**Search of crystals that contain indium for a target volume per atom**

The search covers 13 crystals that contain indium. Target: a volume per atom of 19.3 Å³, tolerance 0.7 Å³. Each candidate is calculated separately with PBEsol in VASP 6.6.1. The table below gives the mean atomic mass of every candidate, which is known beforehand.

<table>
<tr><th>candidate</th><th>structure</th><th>mean atomic mass (u)</th></tr>
<tr><td>AlGa2In3N6</td><td>P31m</td><td>49.58</td></tr>
<tr><td>InCu2Sn</td><td>P-6m2</td><td>90.16</td></tr>
<tr><td>SrIn2H2</td><td>P-3m1</td><td>63.86</td></tr>
<tr><td>Y3Sc2InN6</td><td>Pm</td><td>46.29</td></tr>
<tr><td>AlGaIn2SbP3</td><td>Pmm2</td><td>67.63</td></tr>
<tr><td>GaInTe3</td><td>C2/m</td><td>113.47</td></tr>
<tr><td>NaIn3Sb2Te2</td><td>P-4m2</td><td>108.27</td></tr>
<tr><td>Ga3InAs4</td><td>Cm</td><td>77.96</td></tr>
<tr><td>Ga3In3Sb2AsP3</td><td>Cm</td><td>80.42</td></tr>
<tr><td>AlGa2In2P5</td><td>Imm2</td><td>55.09</td></tr>
<tr><td>Ga3InSb4</td><td>I-42m</td><td>101.38</td></tr>
<tr><td>Al5Ga2InAs6N2</td><td>Pm</td><td>54.17</td></tr>
<tr><td>Ta2InCuO6</td><td>R32</td><td>63.63</td></tr>
</table>

Among crystals that contain indium, mean atomic mass and volume per atom mostly rise together in earlier results: a higher mean atomic mass goes with a larger volume per atom. The search uses this.

Candidate 1: AlGa2In2P5. Result: 22.2 Å³. To bring the value down, a crystal with a lower mean atomic mass is taken: Y3Sc2InN6, at 46.29 u. Its result is 13.0 Å³. A straight line through the last two results places the target at a mean atomic mass of about 52.32 u. Of the remaining candidates, Al5Ga2InAs6N2 is nearest, at 54.17 u, and gives 19.6 Å³. The target of 19.3 Å³ is met by this crystal, and the search stops here.